This section describes a search: at which biaxial strain in the (111) plane does the maximum atomic spin moment of Mn3Zn4Cu (Im-3m) come to 3.198 μB, within 0.007 μB? The calculations were done with PBE, using VASP 6.6.1. We can run the calculation at -3, -2, -1 and 0 %, and at no other setting.

The search begins at 0 %, with a result of 3.289 μB. Because the first run already sat at the end of the range and came out too high, every remaining setting lies on one side of it. We therefore continued with -1 % and obtained 3.243 μB. The last two points, joined by a straight line, suggest about -2.0 %. We take the nearest available setting, -2 %, which gives 3.196 μB. With this result inside the tolerance, the search is complete. It took three runs in total.